Which crystal should we pick? The candidates are 12 crystals with the half-Heusler structure. The goal is a band gap of 1.806 eV, within 0.090 eV. We compute the band gap of each candidate separately, with PBEsol in FLEUR MaX-R8.1. Before these calculations, each structure was relaxed with PBE.

We already know the mean atomic mass for every candidate. Here it is:

```
candidate,mean atomic mass (u)
HfPtGe,149
CdCuSb,99
NaLiS,21
ZnHF,28
ZrCoSb,91
VRuSb,91
KLiO,21
TaRuSb,135
CaMgSi,31
CuClF,39
MnAuSi,93
HgHF,74
```

We can use a trend seen in crystals with the half-Heusler structure. Those with a higher mean atomic mass mostly have a smaller band gap.

First up: TaRuSb. We get a band gap of 0.628 eV. With the result below the target, the search moved to HgHF, whose mean atomic mass is lower at 74 u, and obtained 0.618 eV. HgHF did not behave as the rule of thumb predicts. Its result lies further from the target. So more than the mean atomic mass is at play. On to the next step. To bring the value up, the next candidate has a lower mean atomic mass: NaLiS (21 u). The result is 2.946 eV. Fit a straight line to the last two points. The target falls at a mean atomic mass of roughly 47 u. We pick CuClF (39 u), the nearest one left. We get 0.000 eV. A linear estimate gives a mean atomic mass of about 28 u. We choose ZnHF, whose mean atomic mass of 28 u is the closest remaining. The calculation gives 1.854 eV. This crystal meets the target, 1.806 eV, and we stop after five runs.